Which of 11 crystals that contain selenium has a volume per atom of 21.515 Å³, within 0.600 Å³? To answer this, candidates are calculated one after another with SCAN in VASP.

The candidates and their known mean atomic masses are listed in the table.

```
candidate             mean atomic mass (u)
Ti8SeC2S (C222)                       43.2
RbLiSe (P4/nmm)                       57.1
ZrHfSe4 (P-4m2)                       97.6
Rb2Se (antifluorite)                  83.3
Hg7Te5SeS (Cm)                       153.8
Ge2TeSe (R-3m)                        88.0
Sn4Pb2Se5S (Cm)                      109.7
Pb5Se4S (R3m)                        138.4
MgSe (zinc blende)                    51.6
Cd4TeSe2S (Pm)                        95.9
Cd2TeSe (P-4m2)                      107.8
```

The next candidate was chosen using a trend from earlier results for crystals that contain selenium: a higher mean atomic mass mostly goes with a larger volume per atom.

Starting with RbLiSe, the calculated volume per atom is 26.394 Å³.

This is too high, so a crystal with a lower mean atomic mass is next: Ti8SeC2S, whose mean atomic mass is 43.2 u. It gives 15.823 Å³.

A straight line through the last two results puts the target at a mean atomic mass of about 50.7 u. Of the remaining candidates, MgSe comes nearest (51.6 u), and it gives 26.012 Å³.

From the results so far and the rule that guided the search, the wanted crystal should have a mean atomic mass between 43.2 u and 51.6 u. None of the untried candidates lies in this range. The closest result was that of MgSe, with 26.012 Å³.